To find a crystal among 15 crystals of space group Cm whose density equals 4.33 g/cm³ within 0.20 g/cm³, we calculated the density candidate by candidate using rev-vdW-DF2 in VASP. The table below gives the known mean atomic mass for every candidate.

| candidate | mean atomic mass (u) |
|---|---|
| Si3C5 | 18 |
| GeTe3O | 94 |
| Sn4SbAs3Te8S2 | 106 |
| Mn2As3P2Br2Cl | 59 |
| ZnPbS2 | 84 |
| TaW3Si5 | 97 |
| Tl6SbPO6 | 105 |
| Be2Br3Cl | 49 |
| W4Se7S | 110 |
| W2TeSe2S | 114 |
| Sb4As2Te3Se | 110 |
| PtSn2Se5S | 95 |
| BaMnAsCl | 76 |
| GaIn7S8 | 71 |
| GeSnSb4Te8 | 121 |

Among crystals of space group Cm, earlier results indicate that a higher mean atomic mass is mostly accompanied by a higher density. This relation was used to select the next candidate. For the first candidate, Sb4As2Te3Se, we obtain a density of 6.29 g/cm³. The value exceeds the target, and we therefore selected ZnPbS2, whose mean atomic mass of 84 u is lower. Its calculation gives 5.66 g/cm³. Going by a linear estimate through the last two results, the target lies at a mean atomic mass near 29 u. Among the remaining crystals, Si3C5 is closest with 18 u, and it gives 2.59 g/cm³. A straight line through the last two results puts the target at a mean atomic mass of about 55 u. Of the candidates left, Mn2As3P2Br2Cl comes nearest, with 59 u. It gives 4.45 g/cm³. The crystal thus meets the target of 4.33 g/cm³ within the tolerance and is the one the search was aimed at.